At which biaxial strain in the (001) plane does the volume per atom of WCl6 (Im-3m) come to 34.643 Å³, within 0.050 Å³? The following runs with r2SCAN+rVV10 in VASP 6.6.1 settle this. Only the settings -0.5, 0, +0.5 and +1 % can be used for runs.

At -0.5 %, the first calculation gives 33.586 Å³. So far the result is too low, and stretching a crystal usually gives it more volume. The search therefore moves to +0.5 %, on the side that corrects this, and obtains 34.295 Å³.

Fitting a straight line to the last two runs places the target at about +0.99 %. We take +1 %, the nearest available setting, which yields 34.654 Å³. That is close enough to 34.643 Å³ to fall within the tolerance, and the search stops after three runs.